The aim was to find the strain along the line at right angles to a shortest lattice vector under uniaxial stress that brings the band gap of Bi2Te2Se (single layer) to 1.22 eV, within 0.01 eV. The calculations used r2SCAN in VASP. Structural relaxation was carried out earlier with a separate method, PBE. No setting other than -2, 0, +1 and +2 % is accessible to the calculations.

A first calculation at 0 % yielded 1.31 eV. The result exceeded the target. A second run at -2 % was needed to see which way to move, and it gave 1.33 eV. The last run moved away from the target, so we went to the opposite side, at +1 %. This gave 1.27 eV. A further step in the same direction, to +2 %, gave 1.22 eV. This lies within the tolerance of the target value. No further runs are needed.